# Selecting from crystals that contain antimony by volume per atom

Calculations with PBE in VASP 6.6.1, one candidate at a time, look for a volume per atom of 15.5 Å³ within 0.6 Å³ among 11 crystals that contain antimony.

Mean atomic mass, already known, for each candidate:

```
candidate  structure  mean atomic mass (u)
SiSbSe        P6_3mc                  76.3
Sb2Se3      P4_2/nnm                  96.1
CoSbH4          Cmmm                  30.8
SiSbSe          Fmm2                  76.3
SbS3          I4/mmm                  54.5
Ga3BSb4        P-4m2                  88.4
Li3V3Sb2        R-3m                  52.1
Sn2Sb         P6/mmm                 119.7
AgSb2         P4/mmm                 117.1
GaSb5           P6mm                 113.1
Al3InSb4          P1                  85.4
```

For crystals that contain antimony, earlier results link a higher mean atomic mass mostly to a larger volume per atom. The choice of candidates follows this.

Candidate 1 is CoSbH4, with a volume per atom of 12.2 Å³.

Below the target, so a higher mean atomic mass is tried next. SbS3, at 54.5 u, gives 20.6 Å³.

The result is too high, which points to a lower mean atomic mass. The next candidate is therefore Li3V3Sb2, with a mean atomic mass of 52.1 u, and it gives 15.6 Å³.

Match found after three runs: this crystal meets 15.5 Å³ within tolerance.